### Searching crystals of space group Pm-3m for a chosen Young's modulus

One by one, 8 crystals of space group Pm-3m are calculated with optB88-vdW in CP2K, with the goal of finding a Young's modulus of 259 GPa within 4 GPa. Earlier calculations provide the formation energy for all of the candidates, summarised in the table that follows.

| candidate | formation energy (eV/atom) |
|---|---|
| Cd4Te3S | -0.40 |
| CdPb3Se4 | -0.58 |
| Cs3RbH4 | -0.30 |
| CsRb3H4 | -0.29 |
| LaSc3As4 | -1.37 |
| SnPb3Te4 | -0.41 |
| Ti3AuC | -0.72 |
| Cd3PbSe4 | -0.52 |

Among crystals of space group Pm-3m, a higher formation energy has mostly gone together with a lower Young's modulus in earlier results, and the search makes use of this.

We begin with Cd4Te3S, for which the calculation gives 61 GPa. Being below the target, this result leads us to Ti3AuC, which has a lower formation energy of -0.72 eV/atom. The calculation returns 261 GPa. That crystal meets the target within the tolerance, so the search concludes here, having taken two runs.